Screening crystals that contain zirconium for a target density

You want to know which of 10 crystals that contain zirconium comes to a density of 7.092 g/cm³, give or take 0.200 g/cm³. I work through them one at a time with r2SCAN+rVV10 in the unnamed plane-wave code. I start from the known mean atomic mass of the candidates, listed here.

| candidate | structure | mean atomic mass (u) |
|---|---|---|
| Zr2SiGeO8 | I-4 | 34.26 |
| ZrTiN2Cl2 | Pmm2 | 39.67 |
| ZrHfSi2O8 | Pmmm | 37.82 |
| Zr3HfSe12 | Cm | 87.49 |
| Sr2ZrTiO6 | Amm2 | 41.03 |
| Zr2TiSnN4Cl4 | Fmm2 | 45.57 |
| ZrZnN2 | P3m1 | 46.15 |
| ZrSiO4 | I4_1/amd | 30.55 |
| ZrHf3O8 | Pmm2 | 62.89 |
| ZrMo3N4 | P-3m1 | 54.39 |

I let earlier results for crystals that contain zirconium guide the choice. In those, the density is mostly higher where the mean atomic mass is higher.

1. Zr2TiSnN4Cl4 goes first, at 4.008 g/cm³.
2. That is too low, so I take a crystal with a higher mean atomic mass next: ZrHf3O8, whose mean atomic mass is 62.89 u. It gives 9.463 g/cm³.
3. A linear estimate places the target at a mean atomic mass near 55.36 u. Among the remaining crystals, ZrMo3N4 with 54.39 u is closest. It gives 8.666 g/cm³.
4. The value is too high. Next is ZrZnN2, with a lower mean atomic mass of 46.15 u, and it gives 6.286 g/cm³.

After four runs, the search ends without a match. The results so far and the rule behind the search point to a crystal with a mean atomic mass between 46.15 u and 54.39 u, but none of the untried candidates lies in that range. The closest value comes from ZrZnN2, at 6.286 g/cm³.